Search over biaxial strain in the (0001) plane for Mg2Zn3Hg3S8 (P3m1). Target mean nearest-neighbour distance: 2.444 Å ± 0.001 Å. Method PBE, program SIESTA 5.4.2. The available settings are -2, -1, 0, +1 and +2 %, and no others can be run.

At -1 % the result is 2.452 Å. As stretching a crystal usually moves its atoms apart, a value that is too high calls for a step toward -2 %. That run gives 2.445 Å. That meets the target of 2.444 Å within tolerance. Search closed after two runs.